Target: mean nearest-neighbour distance of GaInAsP (P-4m2) equal to 2.495 Å within 0.001 Å, varying biaxial strain in the (001) plane. Method GFN1-xTB, code tblite 0.8.0. There are no runs outside -0.75, 0, +0.75 and +1.5 %, so intermediate settings cannot be checked.

First run, at 0 %: 2.490 Å.

The last value is too low, and stretching a crystal usually moves its atoms apart. The next setting is therefore +0.75 %, with a result of 2.495 Å.

This meets the target within the tolerance. Total: two runs.